# The Young's modulus of crystals that contain gallium and the search for a given value

Among 10 crystals that contain gallium, I looked for one with a Young's modulus of 167.5 GPa, within 7.0 GPa, calculating the Young's modulus with PET-OMat-S in UPET for one candidate at a time.

From earlier calculations, the volume per atom of every candidate is already known. The values are as follows.

| candidate | structure | volume per atom (Å³) |
|---|---|---|
| Sc6Al4GaInN12 | P-1 | 10.505 |
| AlGaPN | I2_12_12_1 | 15.313 |
| GaCuAg5Sn | Pmm2 | 17.697 |
| AlGa2P2N | Imm2 | 17.119 |
| AlGa2Sb3 | I-4m2 | 30.089 |
| BaGa3Cu | I4mm | 21.984 |
| Ga4Ag2As2Se3S | C2 | 24.600 |
| ScGaInBN4 | P2/m | 13.437 |
| Ga3In3SbAs4P | Pm | 27.169 |
| Al3Ga5C6 | Pm | 12.250 |

In earlier results for crystals that contain gallium, the volumes per atom and Young's moduli mostly move in opposite directions, a larger volume per atom going with a lower Young's modulus. I used this when choosing among the candidates.

1. Starting with Ga4Ag2As2Se3S, I obtained a Young's modulus of 60.8 GPa.
2. To bring the value up, the next crystal needed a smaller volume per atom. I took AlGaPN, with 15.313 Å³, and the result was 170.8 GPa.

That result identifies the crystal I was looking for, and no further candidates were examined.